**Crystals of space group R3: screening by effective hole mass**

The effective hole mass of 14 crystals of space group R3 is calculated one candidate at a time, with LDA in GPAW, until one comes within 0.070 mₑ of 2.216 mₑ. These calculations used structures relaxed in advance with PBEsol. The candidates and their band gaps, taken from earlier calculations, are as follows.

<table>
<tr><th>candidate</th><th>band gap (eV)</th></tr>
<tr><td>Al2Te3</td><td>0.6</td></tr>
<tr><td>Sc2AlGaSe6</td><td>0.7</td></tr>
<tr><td>MgCdSn2O6</td><td>1.7</td></tr>
<tr><td>Al2Se3</td><td>0.9</td></tr>
<tr><td>Ga7As3P4</td><td>1.1</td></tr>
<tr><td>Mg2SiGeO6</td><td>4.6</td></tr>
<tr><td>Sc2AlGaS6</td><td>1.4</td></tr>
<tr><td>CsCdP3O6</td><td>3.1</td></tr>
<tr><td>Os4Si3Ge</td><td>0.4</td></tr>
<tr><td>MgZn3Cd2O6</td><td>0.6</td></tr>
<tr><td>Al2S3</td><td>1.7</td></tr>
<tr><td>Li2TaNbO6</td><td>3.4</td></tr>
<tr><td>AlGa2N3</td><td>2.7</td></tr>
<tr><td>LiHgAs3O6</td><td>2.0</td></tr>
</table>

Previous results for crystals of space group R3 show band gap and effective hole mass rising together in most cases, those with a larger band gap having a larger effective hole mass. This was used to direct the search.

The search begins with AlGa2N3, which gives 0.529 mₑ.

To raise the result, a candidate with a larger band gap is selected: Mg2SiGeO6 (4.6 eV), giving 2.187 mₑ.

Its value lies within the tolerance, and it is thus the crystal sought.